Target for CoCO3 (R-3c): density of 4.071 g/cm³, tolerance 0.005 g/cm³. The setting varied is strain along [0001] under uniaxial stress. Calculations use CHGNet 0.3.0 in the chgnet package. Only -1.5, 0, +1.5 and +3 % are open for calculation.

Starting at +1.5 %: 4.034 g/cm³. Current result: too low. Because stretching a crystal usually lowers its density, 0 % is the setting to try next. The run gives 4.068 g/cm³. This is within tolerance of the target, so the search ends.